Screening of crystals that contain zinc for a given mean nearest-neighbour distance

The question is which of 11 crystals that contain zinc has a mean nearest-neighbour distance of 2.276 Å, within 0.010 Å. The mean nearest-neighbour distance is calculated for one candidate at a time with r2SCAN in VASP 6.6.1.

The following table lists the candidates with their previously known mean atomic mass.

| candidate | mean atomic mass (u) |
|---|---|
| Zn2Hg2PbS5 (Imm2) | 89.94 |
| ZnBeSe2 (P-4m2) | 58.08 |
| Zn4TeS3 (Cm) | 60.66 |
| Mg5ZnTe6 (P-31m) | 79.38 |
| ZnCu2GeSe2S2 (Pmn2_1) | 60.90 |
| MgZnNi2 (Heusler) | 51.77 |
| Mg2Zn2SeS3 (Cm) | 44.32 |
| Zn2PF (P-6m2) | 45.18 |
| ZnAlGaS4 (I-4) | 41.48 |
| Zn3Ni3Au2 (P-4m2) | 95.77 |
| ZnMoN2 (P-6m2) | 47.34 |

Among crystals that contain zinc, earlier results indicate that a higher mean atomic mass mostly goes with a larger mean nearest-neighbour distance. The search uses this as a guide.

1. The first candidate is ZnCu2GeSe2S2, with a calculated mean nearest-neighbour distance of 2.302 Å.
2. The result lies above the target. Moving to a lower mean atomic mass, the next candidate is ZnBeSe2 (58.08 u), which gives 2.310 Å.
3. With ZnBeSe2, the search moved away from the target rather than toward it, in contradiction to the rule of thumb. Evidently more than the mean atomic mass is involved. The search is carried on from here. Since the value exceeds the target, the next candidate should have a lower mean atomic mass. The calculation for MgZnNi2, whose mean atomic mass is 51.77 u, gives 2.526 Å.
4. Contrary to the rule of thumb, the calculation for MgZnNi2 moved the result away from the target. The mean atomic mass is thus not all that matters, and further candidates are examined. To bring the result down, a candidate with a lower mean atomic mass is needed. The next calculation is for ZnAlGaS4, with a mean atomic mass of 41.48 u, and gives 2.276 Å.

This satisfies the tolerance, so the crystal is the one sought. The search required four runs in total.